This search concerned the strain along [0001] under uniaxial stress needed for GeBi2Te4 (R-3m) to reach a band gap of 0.737 eV, within 0.005 eV. The band gap was calculated with r2SCAN+rVV10, using the unnamed plane-wave code. Only the settings -1.5, -1, -0.5 and 0 % were available for the runs.

The first value obtained, at 0 %, was 0.801 eV.

At the outermost setting the value was too high. This left the settings on one side only, and of these -1 % was taken next. It gave 0.739 eV.

This met the target within the tolerance, which concluded the search.